Here is a search problem. For ZrO2 (P4_2/nmc), at which share of Zr replaced by Sn does the band gap come to 1.76 eV within 0.10 eV? The runs use r2SCAN in the unnamed code. Only the settings 0, 25, 50, 75 and 100 % are open to us, so we work with these.

At 75 %, the first calculation gives 2.56 eV.

The value is above the target, but a single run does not show the direction. A second run at 25 % gives 4.46 eV.

Using a linear estimate through the last two points gives about 96 %. The nearest setting is 100 %, and there the value is 1.70 eV.

We are within the tolerance now, and the search stops.